To find the strain along [001] under uniaxial stress that gives Fe3CoPt4 (C2/m) a volume per atom of 13.94 Å³ (within 0.01 Å³), I ran a series of PBE calculations in SIESTA 5.4.2. Only the following settings can be run: -0.5, 0, +0.5 and +1 %.

Starting at +0.5 %, the calculation gives 13.97 Å³.

So far the result is too high, and because stretching a crystal usually gives it more volume, the search moves to 0 %. That run gives 13.95 Å³. That is within tolerance of the target, so the search stops here.